## Screening crystals that contain titanium for a target band gap

The task was to identify which of 11 crystals that contain titanium has a band gap of 4.7 eV within 0.1 eV. The band gap was computed successively for individual candidates with mBJ in VASP 6.6.1. These calculations were performed on structures relaxed earlier with HSE06. Below, each candidate is listed together with its known mean atomic mass.

```
candidate   structure  mean atomic mass (u)
BaTi2PbO6        Pmm2                 53.63
Mg2HfTiO6          R3                 37.10
Mg2TiGeO6        C2/m                 26.51
Ba3HfTi2O9      P-3m1                 55.35
BaCaTi2O6        Pmm2                 36.91
Li8TiSnO8        Amm2                 19.45
BaSrTi2O6        Pmm2                 41.67
PbTiO3           P4mm                 60.61
Ti2SnPbO6        I4mm                 51.76
Ba2HfTiO6      P4/mmm                 59.70
TiSnO3           P4mm                 42.91
```

Earlier results establish a tendency within crystals that contain titanium: those with a higher mean atomic mass mostly have a smaller band gap. The candidates were chosen with this in mind.

The search started with BaSrTi2O6, whose band gap comes out as 3.1 eV. Since the result is too low, Li8TiSnO8, whose mean atomic mass is lower at 19.45 u, was calculated next, giving 5.4 eV. A straight line through the two most recent results meets the target at a mean atomic mass near 26.21 u. The nearest remaining candidate, Mg2TiGeO6 with 26.51 u, gives 3.3 eV. With the target set at 4.7 eV, the search did not yield a matching crystal. The rule applied throughout, together with the results obtained, constrains the mean atomic mass of the wanted crystal to lie between 19.45 u and 26.51 u. None of the candidates not yet examined falls in this window, and the best approximation remains Li8TiSnO8, with 5.4 eV.